A target minimum direct gap among crystals that contain selenium

The question is which of 11 crystals that contain selenium has a minimum direct gap of 1.198 eV, within 0.040 eV. I calculated the minimum direct gap with rev-vdW-DF2 in VASP 6.6.1, one candidate at a time.

For each candidate, the volume per atom is already available from earlier calculations:

```json
[
  {"candidate": "WTeSe", "structure": "Pnnm", "volume per atom (Å³)": 23.1},
  {"candidate": "Hf2Se3S", "structure": "P3m1", "volume per atom (Å³)": 24.1},
  {"candidate": "W2SeS3", "structure": "P2/m", "volume per atom (Å³)": 18.6},
  {"candidate": "Bi2Te2Se", "structure": "R3m", "volume per atom (Å³)": 32.6},
  {"candidate": "Hf3Se2S4", "structure": "P3m1", "volume per atom (Å³)": 22.9},
  {"candidate": "CdPbSeS", "structure": "R3m", "volume per atom (Å³)": 24.7},
  {"candidate": "Mo4Te5Se3", "structure": "P3m1", "volume per atom (Å³)": 23.4},
  {"candidate": "WMoSeS3", "structure": "Cm", "volume per atom (Å³)": 18.6},
  {"candidate": "ZrTiPtSe6", "structure": "R3", "volume per atom (Å³)": 23.0},
  {"candidate": "Pb3SeO6", "structure": "Cmcm", "volume per atom (Å³)": 19.4},
  {"candidate": "AlSiSe", "structure": "R-3m", "volume per atom (Å³)": 23.6}
]
```

For crystals that contain selenium, earlier results suggest that those with a larger volume per atom mostly have a smaller minimum direct gap. That helps narrow down which candidate to try.

1. Hf3Se2S4 comes first, at 1.302 eV.
2. That's too high, so next is a crystal with a larger volume per atom: AlSiSe, at 23.6 Å³. It gives 1.463 eV.
3. AlSiSe went in the opposite direction to what the volume per atom suggested, so the volume per atom is only a rough guide. Since the result is above the target, I picked a crystal with a larger volume per atom, CdPbSeS with 24.7 Å³, and got 1.225 eV.

This one meets the target of 1.198 eV, so the search ends here after three runs.